Out of 16 single layers, I wanted one whose ionisation energy came to 5.706 eV within 0.100 eV. I ran HSE06@PBE calculations in GPAW, one candidate after another. The geometries came from an earlier relaxation with PBE+D3(BJ).

Earlier calculations had given the band gap for every candidate, listed below.

| candidate | band gap (eV) |
|---|---|
| YBiI6 | 3.937 |
| SnO | 3.352 |
| AlCl3 | 7.015 |
| LiGaCl4 | 4.571 |
| NaNbCl6 | 3.932 |
| Ta2Se5 | 1.578 |
| Bi4Te4SeS | 1.439 |
| AlBr3 | 5.194 |
| GeAsSe | 2.741 |
| NbIBrO | 1.640 |
| BiSb3Te2Se4 | 1.363 |
| SnS2 | 2.380 |
| ZrSnN2Cl2 | 2.623 |
| AgSO3F | 4.079 |
| Hf2Se3S | 1.399 |
| LiAuI4 | 1.534 |

Among single layers, earlier results showed band gap and ionisation energy mostly rising together: a larger band gap usually meant a higher ionisation energy. This guided the choice.

First I calculated YBiI6. Its ionisation energy was 7.075 eV. That was too high, so I took a crystal with a smaller band gap next: NbIBrO, with a band gap of 1.640 eV. It gave 5.827 eV. Joining the last two results with a straight line gave about 1.417 eV for the band gap needed. I picked Hf2Se3S (1.399 eV), the nearest one left, and got 6.090 eV. The step to Hf2Se3S led away from the target, against expectation, so the band gap did not tell the whole story. The search continued. Since the value was too high, I went for BiSb3Te2Se4, with a smaller band gap of 1.363 eV. It came out at 5.788 eV. That matched the target of 5.706 eV within the tolerance, which made this crystal the answer.